### IrAsI (single layer): matching a target mean nearest-neighbour distance through the biaxial strain in its plane

Our goal was a mean nearest-neighbour distance of 2.5182 Å, within 0.0020 Å, for IrAsI (single layer). The question was which biaxial strain in its plane gave this, and we found out by calculation with LDA in VASP. We restricted ourselves to -3, -1.5, 0, +1.5 and +3 %, because no calculations could be carried out at any other setting.

We started at 0 % and got 2.5337 Å.

At this point the value was too high. We knew that stretching a crystal usually moves its atoms apart, so we chose -3 % as the next setting, on the side that this pointed to. It gave 2.5177 Å. That was close enough, and the search ended here.